A target mean nearest-neighbour distance of 1.9805 Å, with a tolerance of 0.0020 Å, is set for ScAlIn2O6 (R3). The required biaxial strain in the (0001) plane is located by calculations with MACE-MPA-0+D3(BJ) in MACE 0.3.16. No settings other than -2.4, -1.2, 0, +1.2 and +2.4 % can be used for runs.

The initial calculation is performed at −2.4 % and yields 1.9703 Å.
The value obtained so far is too low. Since stretching a crystal usually moves its atoms apart, 0 % was run next, and 1.9923 Å was obtained.
A straight-line estimate through the last two points gives about −1.3 %. The nearest available setting is −1.2 %, and it yields 1.9810 Å.
The result is close enough to 1.9805 Å, so the search is ended. In total, three runs were made.

A complete list of the runs, in the order in which they were carried out, is given below.

```
strain (%)  mean nearest-neighbour distance (Å)
−2.4                                     1.9703
0                                        1.9923
−1.2                                     1.9810
```